At which strain along [010] under uniaxial stress does the density of Zr2V3W4Mo (Cmm2) reach 12.337 g/cm³, within 0.007 g/cm³? Calculations with PBEsol in GPAW 26.7.0 answer this. Calculations are available only at the following settings: 0, +1, +2 and +3 %.

The first run, at +3 %, gives 12.196 g/cm³. So far the result is too low. It is known that stretching a crystal usually lowers its density. The search therefore continues with +2 % and obtains 12.248 g/cm³. The last two runs, joined by a straight line, point to about +0.3 %. The run at 0 %, the nearest setting, gives 12.340 g/cm³. That falls within the tolerance, which ends the search. It took three runs in total.